**Finding the biaxial strain in the (11-20) plane that gives BN (wurtzite) a chosen density**

At which biaxial strain in the (11-20) plane does the density of BN (wurtzite) come to 3.41 g/cm³, within 0.01 g/cm³? The following runs with PBE in Quantum ESPRESSO settle this. The workflow can run calculations only at -1.6, -0.8, 0, +0.8 and +1.6 %.

Our first setting is 0 %. The result is 3.46 g/cm³. The current value is too high. Since stretching a crystal usually lowers its density, the next setting has to lie on the side that corrects this, which is +0.8 %. It gives 3.41 g/cm³. The result is within the tolerance, which ends the search.